# Matching a desired ionisation energy within films with (001) faces

Using GPAW 26.7.0 at the HSE06@PBE level, we calculate the ionisation energy of 10 films with (001) faces one at a time until a value of 6.083 eV, within 0.200 eV, is found. Structural relaxation was carried out beforehand at the r2SCAN level.

The table below gives the band gap of each candidate, taken from previous calculations.

<table>
<tr><th>candidate</th><th>crystal structure</th><th>film</th><th>band gap (eV)</th></tr>
<tr><td>NaSbO2(001)</td><td>C2/c</td><td>6.6 Å</td><td>2.7</td></tr>
<tr><td>NaCl(001)</td><td>rock salt</td><td>5.6 Å</td><td>6.4</td></tr>
<tr><td>GeO2(001)</td><td>P4_12_12</td><td>9.0 Å</td><td>4.1</td></tr>
<tr><td>CsGaS2(001)</td><td>C2/c</td><td>11.0 Å</td><td>3.8</td></tr>
<tr><td>CsI(001)</td><td>–</td><td>12 Å, Cs at the surface</td><td>4.8</td></tr>
<tr><td>AlN(001)</td><td>–</td><td>8 Å, Al at the surface</td><td>4.4</td></tr>
<tr><td>BaO(001)</td><td>rock salt</td><td>5.5 Å</td><td>3.1</td></tr>
<tr><td>NaMgF3(001)</td><td>Pnma</td><td>10.7 Å</td><td>8.2</td></tr>
<tr><td>AgReO4(001)</td><td>I4_1/a</td><td>5.7 Å</td><td>3.7</td></tr>
<tr><td>CsI3(001)</td><td>Pnma</td><td>10.5 Å</td><td>2.8</td></tr>
</table>

Among films with (001) faces, previous calculations show that a larger band gap generally accompanies a higher ionisation energy. The selection is informed by this correlation.

We begin with BaO(001), for which the ionisation energy is 4.130 eV. Since the result lies below the target, the next candidate should have a larger band gap. The choice is CsI(001) (4.8 eV), giving 6.093 eV. The result agrees with 6.083 eV within the tolerance, so this crystal is the one sought.